Using r2SCAN in VASP 6.6.1, we search for the strain along [100] under uniaxial stress at which the density of Si4GeSn2C5 (Pm) equals 5.072 g/cm³ to within 0.005 g/cm³. We should keep in mind that runs are possible only at -2.4, -1.2, 0, +1.2 and +2.4 %.

Our first run is made at +1.2 % and returns 5.015 g/cm³. We know that stretching a crystal usually lowers its density. With the current value too low, this points us toward -1.2 %, and the run there gives 5.069 g/cm³. This meets the target of 5.072 g/cm³ within the tolerance, which brings the search to an end.